# Finding the thickness of a film with (0001) faces that gives Li3Sb (P6_3/mmc) a chosen electron affinity

The aim is an electron affinity of 1.82 eV for Li3Sb (P6_3/mmc), within 0.03 eV, and the setting to vary is the thickness of a film with (0001) faces. Each run is a PBE calculation in VASP 6.6.1. The runs I have available cover 4.2, 8.3, 12.5 and 16.7 Å and nothing in between.

The first run, at 8.3 Å, gives 2.03 eV. The result lies above the target, and a second run is needed to find the direction. At 16.7 Å it comes out at 2.37 eV. The direction was wrong, so I turn round and go to 4.2 Å. This gives 1.81 eV. This is close enough to the target of 1.82 eV, and the search ends after three runs.